Among 14 crystals of four elements, a crystal is sought whose band gap is 1.8 eV, to within 0.1 eV. For this purpose the band gap is calculated candidate by candidate with r2SCAN using GPAW 26.7.0. The crystal structures had been relaxed beforehand with PBE.

The table below lists the known mean atomic mass of each candidate.

| candidate | structure | mean atomic mass (u) |
|---|---|---|
| MgV2SiO8 | Amm2 | 24 |
| ZrTi2VC4 | Pmmm | 36 |
| K3Cr2AgO8 | P-3m1 | 33 |
| GaCuPCl | R3m | 50 |
| AlGa2As2P | P3m1 | 58 |
| TaNbAs3P | Cm | 88 |
| K2GaAgF6 | Fm-3m | 37 |
| BaCd2TeC | P3m1 | 100 |
| AlGa3Sb3P | P3m1 | 79 |
| AlGaSbAs | Cm | 73 |
| Al4Sb2AsP | Fmm2 | 57 |
| NbSnPb2O6 | Fm-3m | 72 |
| SiGeN2O | Cm | 29 |
| ZrTiSiGe | Pm | 60 |

The choice is guided by a trend seen in earlier results for crystals of four elements: among them, a higher mean atomic mass mostly goes with a smaller band gap.

1. For the first candidate, AlGa2As2P, the calculation gives 1.2 eV.
2. This result is too low, so a crystal with a lower mean atomic mass is taken next: K2GaAgF6, with a mean atomic mass of 37 u. It gives 2.7 eV.
3. A straight line through the last two points meets the target at a mean atomic mass of about 50 u. The candidate nearest to this among those left is GaCuPCl (50 u), which gives 1.8 eV.

The result lies within the tolerance of the target, so this is the crystal that was looked for, and the search is concluded after three runs.